### NbBr2Cl2 (Cm): the pressure that gives a chosen density

The density of NbBr2Cl2 (Cm) is to be brought to 4.149 g/cm³, within 0.060 g/cm³, by choosing the pressure. The calculations use VASP with PBE+D3(BJ). Calculations can be done at 0, 1.5, 3 and 6 GPa and at no other setting.

A first calculation at 1.5 GPa yields 4.337 g/cm³. It is known that pressure raises the density. With the current value too high, the search continues at 0 GPa, which yields 4.019 g/cm³. Since 0 GPa and 1.5 GPa are neighbours and their results bracket 4.149 g/cm³ without either falling within the tolerance, the search stops here. Of the two, 0 GPa is closer, at 4.019 g/cm³, and a straight line between them meets the target at about 0.6 GPa.